The minimum optical phonon frequency of IrRu (P4/mmm) should come to 135.56 cm⁻¹ (tolerance 0.60 cm⁻¹). The shear strain between [001] and [110] is varied, and each setting is calculated with revPBE in SIESTA. Runs can be done only at 0, +0.75, +1.5 and +2.25 %.

Run 1, at 0 %, yields 137.36 cm⁻¹.
With the first run at the end of the range and the result too high, the search can only go one way. +0.75 % comes next and gives 135.64 cm⁻¹.
Close enough to 135.56 cm⁻¹. Stopped after two runs.